A search was made for the pressure that brought the change in volume per atom of RuO4 (C2/c) to -10.69 %, within 0.60 %, using calculations with rev-vdW-DF2 in VASP. No settings other than 2, 4, 6 and 8 GPa could be used for the runs.

Starting at 4 GPa, the calculation gave a value of -15.96 %. This was lower than the target. A single result did not show in which direction to move, so the calculation was repeated at 6 GPa, which gave -19.71 %.

A linear estimate from the last two runs placed the target near 1.2 GPa. The run was made at the closest available setting, 2 GPa, and gave -10.46 %. This value satisfied the tolerance set for the target, and the search finished after three runs in total.